A crystal with an ionisation energy of 5.23 eV, within 0.03 eV, is sought among 12 films with (100) faces. One candidate at a time is calculated with LDA in CP2K. The crystal structures had been relaxed beforehand with a different method, PBE. Earlier calculations provide the band gap for every candidate. The following table collects these values.

```
candidate         crystal structure    film  band gap (eV)
GaInTeSe(100)                    C2   8.4 Å          0.880
Al2GaAs2N(100)                 Imm2   3.8 Å          2.132
Na3AsSe4(100)               P-42_1c  18.6 Å          0.544
Al2Ga3As5(100)                 Imm2   6.1 Å          0.330
Al2AsP(100)                   P-4m2  13.9 Å          0.864
Si3GeC2(100)                   Imm2   8.1 Å          0.228
MgZnF4(100)                 P-42_1m   4.7 Å          4.547
In2SeS(100)                  Pmn2_1   6.1 Å          0.598
Mg5ZnO6(100)                   C2/m  19.2 Å          2.996
Al2Ga3P5(100)                 I-4m2   3.9 Å          1.973
Al3Ga2InSb6(100)                 C2   6.7 Å          0.369
Al3Ga2As2P3(100)               Imm2   7.9 Å          1.271
```

The choice of candidates is guided by earlier results for films with (100) faces. In these, the ionisation energy is mostly higher when the band gap is larger. The first candidate is Al3Ga2As2P3(100), with an ionisation energy of 5.55 eV. The value lies above the target. The next choice is Al2AsP(100), with a smaller band gap of 0.864 eV. It gives 5.53 eV. Too high a result calls for a smaller band gap. The candidate Na3AsSe4(100), at 0.544 eV, gives 5.57 eV. Na3AsSe4(100) does not follow the rule of thumb, as its result moved away from the target. Other factors besides the band gap play a role. Since the value is too high, Si3GeC2(100) is taken next for its smaller band gap of 0.228 eV. The result is 5.24 eV. The result agrees with the target of 5.23 eV within the tolerance. This crystal is the one looked for.